**Finding a crystal with a given effective electron mass among crystals that contain yttrium**

We look for a crystal with an effective electron mass of 0.23 mₑ, within 0.04 mₑ, among 15 crystals that contain yttrium. Each candidate is calculated separately with PBE, using VASP.

Earlier calculations provide the band gap for every candidate. These values are collected in the following table.

| candidate | structure | band gap (eV) |
|---|---|---|
| YBO3 | R-3c | 3.3 |
| Lu2Y2S5O | C2 | 2.4 |
| LaLu2YO6 | P4/mmm | 2.1 |
| YGa4InN6 | Cm | 1.4 |
| RbYHf2O6 | P4/mmm | 3.0 |
| YAlN2 | R-3m | 0.7 |
| Y2ScIn3N6 | Pm | 0.8 |
| Y2AlIn2N5 | Imm2 | 1.3 |
| YAlGa2N4 | P2/m | 1.0 |
| Y2GaInO6 | P-6m2 | 2.2 |
| Y2ZrCdO6 | P2_1/c | 2.0 |
| YSc3ZrHfO10 | Cm | 4.4 |
| YAl2InN4 | P3m1 | 1.4 |
| La3YAl4O12 | Im-3m | 3.3 |
| LuYO3 | I4/mcm | 2.6 |

The search is guided by a trend seen in earlier results for crystals that contain yttrium, where a larger band gap mostly comes with a larger effective electron mass.

The search starts with LuYO3. Its calculated effective electron mass is 1.12 mₑ.

As the result exceeds the target, we turn to a crystal with a smaller band gap, namely Y2AlIn2N5 (1.3 eV), which yields 0.19 mₑ.

Its result matches the target of 0.23 mₑ within the tolerance, so the search stops after two runs with this crystal.